# A target minimum optical phonon frequency among crystals of space group R3m

Here the search runs over 9 crystals of space group R3m. The aim is a minimum optical phonon frequency of 21.92 cm⁻¹, within 2.00 cm⁻¹, and each candidate is calculated separately with PET-MAD-S 1.6 in UPET 0.3.1. We begin from the mean nearest-neighbour distance of the candidates, available from earlier calculations and listed below.

```
candidate  mean nearest-neighbour distance (Å)
GaInCdO4                                  2.04
Mg5Te3Se2                                 2.67
Zn3AlInO6                                 1.98
Zn5Te2S3                                  2.41
ZrHf2AsC                                  2.46
HfWMoC2                                   2.16
GaIn6Sb7                                  2.79
Ga4InAs4N                                 2.32
Al3Ga4As7                                 2.46
```

In earlier results for crystals of space group R3m, the crystals whose mean nearest-neighbour distance is larger mostly have a minimum optical phonon frequency that is lower. This trend guides the choice. First we calculate Mg5Te3Se2, which gives 28.62 cm⁻¹. The result lies above the target. We therefore turn to a crystal with a larger mean nearest-neighbour distance, namely GaIn6Sb7 (2.79 Å), and obtain 21.54 cm⁻¹. Since the result is within the tolerance, the search has found its crystal.